Setting biaxial strain in the (111) plane so that MgO (rock salt) has the wanted density

Search over biaxial strain in the (111) plane for MgO (rock salt): the density should come to 3.55 g/cm³ within 0.01 g/cm³. Calculations: CHGNet 0.3.0, the chgnet package. Only the settings -1.5, 0, +1.5 and +3 % are open for runs.

Initial setting 0 % gives 3.47 g/cm³.

So far the result is too low. Because stretching a crystal usually lowers its density, the search moves to −1.5 %. The result there is 3.55 g/cm³.

That is near enough to 3.55 g/cm³, so the search ends after two runs.